Here the biaxial strain in the (100) plane is varied until the volume per atom of Y3Ti3Al2C2 (P4mm) comes to 19.6 Å³, allowing 0.1 Å³ either way. Each run is a PBE calculation in the unnamed code. The set of settings is fixed at 0, +1.5, +3 and +4.5 %, and runs outside that set are not possible.

The first run, at 0 %, gives 18.8 Å³.

Here it helps to recall that stretching a crystal usually gives it more volume. The value is currently too low, so the next run uses +3 % and gives 19.6 Å³. That is within tolerance of the target, so the search stops here.